The question taken up next concerns Ga3InSeS3 (P3m1): which biaxial strain in the (0001) plane gives it a band gap of 1.18 eV, to within 0.04 eV? It is settled by calculations with LDA in GPAW. Calculations are available at -0.8, 0, +0.8 and +1.6 % and at no other settings.

The search opens with a run at 0 %, which gives 1.07 eV. With only one value, and that one below the target, the direction of the next step is not yet known. A run at -0.8 % is therefore added, giving 1.26 eV. For the target of 1.18 eV, the search ends without a match. The adjacent settings -0.8 % and 0 % fall on either side of it, neither within the tolerance. Closest is -0.8 %, at 1.26 eV, and a straight line between the two results meets the target near -0.46 %.